Setting the density of AgAuPdBi (R-3m) by pressure

This search uses PBE in the unnamed code to find out at which pressure the density of AgAuPdBi (R-3m) comes to 14.4 g/cm³, within 0.2 g/cm³. The available settings are limited to 0, 5, 10 and 20 GPa.

Run one is at 20 GPa and comes out at 14.9 g/cm³.

The value so far is too high. Since pressure raises the density, the next run uses 5 GPa, which gives 13.6 g/cm³.

A linear estimate from the last two runs points to about 14.2 GPa. The closest setting we can use is 10 GPa, and it gives 14.1 g/cm³.

None of the available settings works. Results for 10 GPa and 20 GPa lie on either side of 14.4 g/cm³, and there is no setting in between. Of the two, 10 GPa is closer at 14.1 g/cm³, and a straight-line estimate reaches 14.4 g/cm³ at about 13.8 GPa.